Screening densities of states near the Fermi level of crystals that contain vanadium

Goal: find, among 13 crystals that contain vanadium, a crystal whose density of states near the Fermi level is 0.762 states/eV per atom within 0.030 states/eV per atom. Calculations use PBEsol in VASP 6.6.1, one candidate at a time. Previous calculations give these mean nearest-neighbour distances for the candidates.

```
candidate  structure  mean nearest-neighbour distance (Å)
TaVH              Cm                               1.8265
TaVP2           Pmm2                               2.4235
VCrB2           Amm2                               1.9735
Nb3V2N5       I4/mmm                               2.1018
VPd2Pt2Ge       Pmmm                               2.5168
VGaS2           R-3m                               2.3985
ZrV        CsCl type                               2.8473
TaVN          P4/nmm                               2.1079
VMoO5           Amm2                               1.8530
CsV2P2        I4/mmm                               2.6021
V2PSe          P-6m2                               2.4009
Zr5VC4         P-3m1                               2.2181
V2CrAu        P4/mmm                               2.5374
```

Among crystals that contain vanadium, a larger mean nearest-neighbour distance has mostly gone with a higher density of states near the Fermi level in earlier results, so the choice is made with that in mind.

A first calculation on ZrV returns 1.481 states/eV per atom. With the value too high, Zr5VC4 comes next for its smaller mean nearest-neighbour distance of 2.2181 Å, and it gives 0.318 states/eV per atom. A linear estimate from the last two results places the target near a mean nearest-neighbour distance of 2.4583 Å. The closest remaining candidate is TaVP2 (2.4235 Å), which gives 0.244 states/eV per atom. TaVP2 moves the value away from the target, contrary to the rule of thumb. The mean nearest-neighbour distance alone does not decide the outcome, so the search continues. With the value too low, V2CrAu comes next for its larger mean nearest-neighbour distance of 2.5374 Å, and it gives 1.072 states/eV per atom. The two most recent results, joined by a straight line, point to a mean nearest-neighbour distance of roughly 2.4948 Å. VPd2Pt2Ge, with 2.5168 Å, is the nearest remaining candidate, and its calculation gave 0.763 states/eV per atom. That matches the target within tolerance, and the search ends with this crystal.